This brief seeks the share of S replaced by Te that brings the band gap of Li3NbS4 (P-43m) to 2.79 eV within 0.08 eV, using HSE06@PBE in GPAW 26.7.0. The crystal structures had been relaxed beforehand with PBEsol. Runs can be performed only at 0, 25, 50, 75 and 100 %.

At 25 %, the first result is 3.34 eV. This is too high, and one run does not show which way to move, so a second run is made at 50 %. It gives 2.74 eV.

The result is close enough to the target, and no further runs are needed. Between the runs, exactly 2.79 eV corresponds to about 47.9 % by interpolation.